# Locating the pressure at which Si2GeO6 (C222) reached the desired mean nearest-neighbour distance

The question was at which pressure the mean nearest-neighbour distance of Si2GeO6 (C222) would reach 1.620 Å, within 0.001 Å. Calculations with PBE in GPAW were used to answer it. Only the settings 0, 3, 6 and 12 GPa were open to calculation.

A first run was made at 0 GPa. It gave 1.647 Å.

The value obtained so far was too high. Since pressure usually brings the atoms closer together, the next run used 6 GPa, which gave 1.632 Å.

The last two runs, joined by a straight line, pointed to about 10.8 GPa. The next run was therefore made at 12 GPa, the nearest setting available, and gave 1.619 Å.

With this value inside the tolerance, the search was complete after three runs.